# A target minimum direct gap sought across crystals of space group Cmmm that contain oxygen

The question considered is which of 9 crystals of space group Cmmm that contain oxygen reaches a minimum direct gap of 3.180 eV, with a tolerance of 0.040 eV. The minimum direct gap is computed candidate by candidate, with r2SCAN in VASP.

Values of formation energy from earlier calculations are available for all candidates and are shown here.

```json
[
  {"candidate": "Ba3Ti2PbO9", "formation energy (eV/atom)": -2.93},
  {"candidate": "SrCaZr2O6", "formation energy (eV/atom)": -3.59},
  {"candidate": "ZrGeO4", "formation energy (eV/atom)": -2.71},
  {"candidate": "La2ScTaO7", "formation energy (eV/atom)": -3.48},
  {"candidate": "HfGeO4", "formation energy (eV/atom)": -2.80},
  {"candidate": "Hf3SnO8", "formation energy (eV/atom)": -3.28},
  {"candidate": "TiSi3O8", "formation energy (eV/atom)": -2.96},
  {"candidate": "LaTaO4", "formation energy (eV/atom)": -3.30},
  {"candidate": "ScSbO4", "formation energy (eV/atom)": -2.61}
]
```

Earlier results for crystals of space group Cmmm that contain oxygen show that those with a higher formation energy mostly have a smaller minimum direct gap. This guides the choice of the next candidate.

The first candidate is TiSi3O8, with a minimum direct gap of 2.228 eV. Too low, so the search moves to a lower formation energy. La2ScTaO7, with -3.48 eV/atom, gives 3.255 eV. As the result exceeds the target, the next candidate should have a higher formation energy. LaTaO4, with -3.30 eV/atom, yields 3.242 eV. The value is above the target. Next comes a crystal with a higher formation energy: Hf3SnO8, at -3.28 eV/atom. Its result is 2.737 eV. The search closes here without a result. According to the results collected and the rule used to guide the search, a crystal meeting the aim would have a formation energy from -3.30 eV/atom to -3.28 eV/atom, and no untried candidate lies in this range. The closest approach, 3.242 eV, belongs to LaTaO4.